The target is an ionisation energy of 5.17 eV for K3I2Br (P-3m1), within 0.03 eV, and the setting to find is the thickness of a film with (10-10) faces. The runs used PBE in ABINIT 10.8.3. Settings other than 4.3, 8.6, 12.9 and 17.2 Å cannot be run.

The first run, at 8.6 Å, gives 4.75 eV. That is too low, and one run does not show which way to go, so the second run is at 17.2 Å. It gives 4.65 eV. The last step increased the distance to the target. At 4.3 Å, on the other side, the result is 5.18 eV. That is within the tolerance of the target, so the search ends here.